**The density of W2MoO9 (Cmmm) as a function of the biaxial strain in the (001) plane**

The question is at which biaxial strain in the (001) plane the density of W2MoO9 (Cmmm) reaches 5.713 g/cm³, within 0.020 g/cm³. Calculations with PET-OMAD-S in UPET provide the answer. Only the settings -1, 0, +1 and +2 % can be examined, as the runs are restricted to these values.

The first calculation, at 0 %, gives 5.602 g/cm³.
It is known that stretching a crystal usually lowers its density. As the result so far was too low, the search continued with -1 %, yielding 5.710 g/cm³.
This is close enough to the target of 5.713 g/cm³, and the search ended after two runs.